The goal is an elastic constant C11 of 254.6 GPa, within 20.0 GPa, among 13 crystals that contain hafnium. Each candidate is calculated in turn, using PET-OMat-S in UPET. For each candidate, the formation energy from earlier calculations is as follows.

```
candidate   structure  formation energy (eV/atom)
HfSi5N8          R-3m                     -0.9178
Hf2NCl          P-6m2                     -1.0299
Hf3Ga2         P4/mbm                     -0.4423
HfTiGe            R3m                     -0.1437
HfAl3          I4/mmm                     -0.3811
Hf2Nb2AlN5     I4/mmm                     -1.2996
CaHfPN            R3m                     -1.3102
HfNiRuSi2       I-4m2                     -0.7196
HfV2WN4          P3m1                     -0.9853
HfTiNbN3         P3m1                     -1.5119
Hf2NbCN2         P3m1                     -1.3736
HfC5N8            I-4                      0.2347
Li2HfCoP2       P-4m2                     -0.6947
```

Among crystals that contain hafnium, a higher formation energy has mostly gone with a lower elastic constant C11 in earlier results, and the search uses this as a guide. For HfV2WN4, the first candidate, the result is 569.7 GPa. Too high. Moving to a higher formation energy, we try HfTiGe (-0.1437 eV/atom) and get 107.5 GPa. The linear estimate from the last two results is a formation energy of about -0.4115 eV/atom. HfAl3, with -0.3811 eV/atom, is nearest among those left and gives 187.1 GPa. A linear estimate based on the last two results gives a formation energy of about -0.5824 eV/atom. Of the remaining crystals, Li2HfCoP2 is closest at -0.6947 eV/atom, and its result is 103.1 GPa. Against expectation, Li2HfCoP2 took the value away from the target. Clearly more than formation energy matters here, and the search goes on. Since the result falls short, the next pick has a lower formation energy: HfSi5N8 at -0.9178 eV/atom, yielding 555.8 GPa. A straight line through the last two results puts the target at a formation energy of about -0.7694 eV/atom. Of the candidates left, HfNiRuSi2 comes nearest with -0.7196 eV/atom, and it gives 261.1 GPa. Here the search ends, since this is the crystal that was looked for.